Let's find a crystal among 12 crystals that contain tellurium whose effective hole mass is 0.22 mₑ, within 0.01 mₑ. We run the unnamed code with PBEsol on one candidate at a time.

From earlier calculations, we already know the band gap of each candidate:

\begin{tabular}{lrr}
\hline
candidate & structure & band gap (eV) \\
\hline
Zn2AlAuTe4 & I-42m & 0.7 \\
Zn2TeSe & I-42d & 1.2 \\
Zn6Te5Se & P-4m2 & 1.1 \\
K2AlInTe4 & I-42m & 1.2 \\
CaGaInTe4 & I-4 & 0.7 \\
Zn5CdTe3Se3 & P31m & 0.6 \\
Sc2Ge2Te4Se & Cm & 0.5 \\
ZnCd2Te3 & C2 & 0.8 \\
Mg3Be2CdTe6 & Cm & 2.1 \\
MgBe4CdTe6 & P3 & 2.0 \\
MgCd3Te2Se2 & P3m1 & 0.5 \\
Be5CdTe6 & P31m & 1.9 \\
\hline
\end{tabular}

To choose the next candidate, we lean on earlier results for crystals that contain tellurium, which show that those with a larger band gap mostly have a larger effective hole mass.

We start with Zn2AlAuTe4, and its effective hole mass comes out as 0.17 mₑ. With the value below the target, ZnCd2Te3 is tried next for its larger band gap of 0.8 eV. The result is 0.18 mₑ. This is below the target. The next crystal is Zn6Te5Se, whose band gap of 1.1 eV is larger. It gives 0.19 mₑ. A straight line through the last two results puts the target at a band gap of about 2.0 eV. Of the crystals left, MgBe4CdTe6 comes closest with 2.0 eV, and it gives 0.36 mₑ. The result exceeds the target. The next choice, Zn2TeSe, has a smaller band gap of 1.2 eV and gives 0.22 mₑ. That settles it: this is the crystal we were looking for, found after five runs.